## Search among crystals that contain vanadium for a target Young's modulus

Which of 10 crystals that contain vanadium has a Young's modulus of 183.61 GPa, within 5.00 GPa? Candidates are calculated one at a time with SevenNet-0 in SevenNet 0.13.0. The formation energy of each candidate is known from earlier calculations. The values are listed below.

| candidate | structure | formation energy (eV/atom) |
|---|---|---|
| HfVIr6 | Fm-3m | −0.587 |
| V2CoRuSi2 | R-3m | −0.241 |
| V6CN2 | P-31m | −0.847 |
| TaVCN | P3m1 | −0.608 |
| VWSi2 | Pmc2_1 | −0.369 |
| ZrNbV2N4 | P4/mmm | −1.083 |
| VWN2 | Imm2 | −0.654 |
| VFeC | P3m1 | −0.256 |
| VW3Si8 | Immm | −0.422 |
| VSiC2 | P3m1 | −0.002 |

Among crystals that contain vanadium, a higher formation energy mostly goes with a lower Young's modulus. This is known from earlier results. We use it to choose the next candidate. Candidate 1 is HfVIr6. Its Young's modulus is 204.68 GPa. Since the value is too high, VWSi2 is taken next for its higher formation energy of −0.369 eV/atom. The result is 127.25 GPa. This result is too low, so the next candidate should have a lower formation energy. It is VW3Si8, with a formation energy of −0.422 eV/atom, and gives 184.09 GPa. The target is met by VW3Si8, at 184.09 GPa. In total, three runs were made.